What pressure gives FeGe2 (I4/mcm) the lattice parameter c we are after

Calculations with MACE-MPA-0, run in MACE, are used to find the pressure that brings the lattice parameter c of FeGe2 (I4/mcm) to 8.096 Å, allowing 0.020 Å either way. The calculations can only be run at a fixed set of settings, however: 0, 5, 10 and 20 GPa.

The first run, at 0 GPa, gives 8.338 Å. So far the value is too high. Since pressure usually shortens the lattice parameters, the next setting to try is 5 GPa, which gives 8.199 Å. A linear estimate from the last two runs points to roughly 8.7 GPa, so the next run is at 10 GPa, the nearest available, giving 8.085 Å. Close enough to the target of 8.096 Å, that result ends the search.